Target minimum direct gap for LaZnAgAs2 (P3m1): search over shear strain between [1-100] and [0001]

At which shear strain between [1-100] and [0001] does the minimum direct gap of LaZnAgAs2 (P3m1) reach 0.393 eV, within 0.010 eV? We answer this with PBEsol calculations in Elk. Calculations can be done at 0, +1.8, +3.6 and +5.4 % only, which sets the resolution of the answer.

Starting from 0 %, the calculation returns 0.262 eV.

Run one was made at the edge of the available settings. Its value was too low, which leaves settings on one side only. Setting +1.8 % comes next and gives 0.306 eV.

The straight line through the last two results meets the target at roughly +5.4 %. Running at the nearest setting, +5.4 %, gives 0.458 eV.

A straight line through the last two runs reaches the target at about +3.9 %. The nearest available setting is +3.6 %, which gives 0.389 eV.

The result is close enough to 0.393 eV, and no further runs are needed.